Search over pressure for the wanted volume per atom of CoPt3Si3Ge (Pm)

We want the pressure at which the volume per atom of CoPt3Si3Ge (Pm) comes to 14.45 Å³, give or take 0.03 Å³, and we are finding it with MACE-MPA-0 in MACE 0.3.16. Only 0, 2, 4 and 8 GPa are open to us as settings for the runs.

At 8 GPa, the starting point, the result is 14.17 Å³. So far the result is too low. Since pressure lowers the volume per atom, we moved to 2 GPa next, and that gave 14.57 Å³. A linear estimate from the last two runs points to about 3.8 GPa. The nearest available setting is 4 GPa, and it gives 14.43 Å³. With that inside the tolerance, we can stop. The search used three runs altogether.